Finding the biaxial strain in the (001) plane at which MgZnO2 (Cm) reaches a target strain normal to the plane

At which biaxial strain in the (001) plane does the strain normal to the plane of MgZnO2 (Cm) reach 1.75 %, within 0.20 %? I answer this with rigid-ion Morse calculations in LAMMPS 22 Jul 2025. Runs are available at -1.5, -0.75, +0.75 and +1.5 % and at no other settings.

The first run, at −0.75 %, gives 0.88 %. Result so far: too low. It is known that a crystal that is stretched in a plane usually gets thinner across it, which points to −1.5 %. That run gives 1.72 %. This meets the target within the tolerance, which ends the search after two runs.